Using LDA in GPAW 26.7.0, we calculate the band gap of 10 crystals of space group P-43m one by one until we find a band gap of 0.964 eV within 0.080 eV. The structures used here were not relaxed with the same method: they had been relaxed with PBE beforehand.

The mean atomic mass is already known for every candidate and is listed below.

| candidate | mean atomic mass (u) |
|---|---|
| Zr4Co4Bi3Sb | 112.44 |
| Ga4AsP3 | 55.84 |
| In4Sb3As | 112.44 |
| SiGeC4N8 | 18.63 |
| TaCu3S4 | 62.48 |
| AlGa3Bi4 | 134.01 |
| MgZn3S4 | 43.59 |
| AlIn3P4 | 61.92 |
| V4Ni4Si3Pb | 60.83 |
| Na3YZnSe4 | 59.90 |

Earlier results for crystals of space group P-43m show that those with a higher mean atomic mass mostly have a smaller band gap. We use this to decide which candidate to try next.

We start with In4Sb3As and obtain 0.000 eV.

The result is below target, so AlIn3P4, with a lower mean atomic mass of 61.92 u, is next. It gives 0.863 eV.

The linear estimate through the last two points is a mean atomic mass of about 56.01 u. We calculate Ga4AsP3, whose mean atomic mass of 55.84 u is closest, and get 1.019 eV.

This is the crystal that meets the target of 0.964 eV, so the search is complete.